Among 11 crystals that contain hafnium, the search looks for a formation energy of -3.1179 eV/atom, within 0.1000 eV/atom. Each candidate receives its own calculation with PBE in GPAW. The candidates and their known mean atomic masses are as follows.

| candidate | structure | mean atomic mass (u) |
|---|---|---|
| HfTa2O6 | P-3m1 | 71 |
| Hf3As2S3 | P-62m | 98 |
| Hf2TiTaO8 | P2/m | 59 |
| HfGe3O8 | Cmmm | 44 |
| Hf6GaPb | Pm-3 | 168 |
| SrHfNi2Sb2 | R3m | 105 |
| HfSiGeSnO8 | Pmmm | 44 |
| Zr2HfSnTe8 | P2/m | 125 |
| HfMoS5 | I4mm | 62 |
| ZrHfTi2O8 | P422 | 41 |
| ZrHfN2 | P-6m2 | 74 |

The search relies on a trend from earlier results for crystals that contain hafnium: where the mean atomic mass is higher, the formation energy is mostly higher as well. The search starts with Zr2HfSnTe8, whose formation energy comes out at -0.6544 eV/atom. That is too high, so the next candidate has a lower mean atomic mass: ZrHfTi2O8, with a mean atomic mass of 41 u. It gives -3.1941 eV/atom. The search ends here, after two runs, with this crystal as the answer.